Which of 9 crystals of space group C2/m that contain chlorine has a formation energy of -1.0596 eV/atom, within 0.0200 eV/atom? Candidates are calculated one at a time with rev-vdW-DF2 using VASP. Earlier calculations give the volume per atom for every candidate. They are listed here.

| candidate | volume per atom (Å³) |
|---|---|
| FeCuCl4 | 20.779 |
| Hg3Bi2S2Cl8 | 26.842 |
| GaInBr2Cl2 | 26.889 |
| Cd3Bi2S2Cl8 | 26.248 |
| SiSeCl2 | 23.140 |
| MnCl2 | 22.140 |
| NiPbCl4 | 24.047 |
| ZrHfBr4Cl2 | 28.723 |
| GaTlBr2Cl2 | 27.084 |

Earlier results for crystals of space group C2/m that contain chlorine show a trend. Those with a larger volume per atom mostly have a lower formation energy. This trend guides the choice of candidates.

First, GaInBr2Cl2 is calculated. It gives -1.0026 eV/atom.

The last result is too high. A larger volume per atom should help, so GaTlBr2Cl2 (27.084 Å³) is calculated. It gives -1.0579 eV/atom.

The value for GaTlBr2Cl2, -1.0579 eV/atom, is within the tolerance. The search is complete.